**Progress report: biaxial strain in the (001) plane and the volume per atom of BaTi2PbO6 (Imm2)**

The aim of this search is the biaxial strain in the (001) plane that brings the volume per atom of BaTi2PbO6 (Imm2) to 13.183 Å³ within 0.010 Å³. All runs use PBE in the unnamed code. I can only run calculations at the following settings: -1.5, -1, -0.5 and 0 %.

My first calculation was at 0 %. The result is 13.274 Å³.

The value so far was too high. Since stretching a crystal usually gives it more volume, I moved to -1 %, on the side this points to, and obtained 13.092 Å³.

Fitting a line to the last two runs puts the target at about -0.50 %, so I went to -0.5 % as the nearest setting. It gives 13.182 Å³.

This is within the tolerance, so I stopped the search after three runs.